The task is to find which of 9 crystals that contain zirconium has a minimum direct gap of 2.08 eV, give or take 0.09 eV. Each candidate is calculated in turn with PBE, using GPAW. Previous calculations have established the formation energy of every candidate. These values are collected in the following table.

```json
[
  {"candidate": "PbZrO3 (Pnma)", "formation energy (eV/atom)": -2.478},
  {"candidate": "Zr3GeO8 (Cmmm)", "formation energy (eV/atom)": -2.905},
  {"candidate": "Zr3HfC4 (P-43m)", "formation energy (eV/atom)": -0.324},
  {"candidate": "Zr5SnN8 (R-3m)", "formation energy (eV/atom)": -1.180},
  {"candidate": "ZrMn2SnO6 (R3)", "formation energy (eV/atom)": -2.001},
  {"candidate": "ZrPb3F10 (Pmmm)", "formation energy (eV/atom)": -2.753},
  {"candidate": "Zr3HfO8 (I-42m)", "formation energy (eV/atom)": -3.418},
  {"candidate": "Zr2TiSiO8 (P-4m2)", "formation energy (eV/atom)": -2.797},
  {"candidate": "Zr3GeO8 (Immm)", "formation energy (eV/atom)": -2.905}
]
```

For crystals that contain zirconium, earlier results suggest a useful rule: where the formation energy is higher, the minimum direct gap is mostly smaller. This helps decide which candidate to try. First in line is Zr5SnN8, with a result of 1.37 eV. The result is below the target. Turning to a crystal with a lower formation energy, we pick ZrMn2SnO6 (−2.001 eV/atom) and get 1.15 eV. With ZrMn2SnO6, the value went the wrong way despite the rule of thumb. Clearly the formation energy is not the only factor, and the search continues. Since the value falls short, the search moves to Zr2TiSiO8, whose formation energy of −2.797 eV/atom is lower. It gives 2.00 eV. This is close enough to the target of 2.08 eV, so this crystal is the one the search was looking for, found after three runs.